I wanted to know at which biaxial strain in the (001) plane the volume per atom of TiWN (Cm) reaches 11.70 Å³, within 0.01 Å³. I answered this with calculations using PET-OMAD-S in UPET. Calculations are possible at -2.25, -1.5, -0.75 and 0 % only, and at no other setting.

A first calculation at 0 % gives 11.86 Å³.

So far the value is too high. Since stretching a crystal usually gives it more volume, I moved to -0.75 %, which gives 11.78 Å³.

Taking the last two runs and joining them by a straight line gives about -1.50 % for the target. Running -1.5 %, the closest available, gives 11.70 Å³.

This is within the tolerance, so I ended the search here.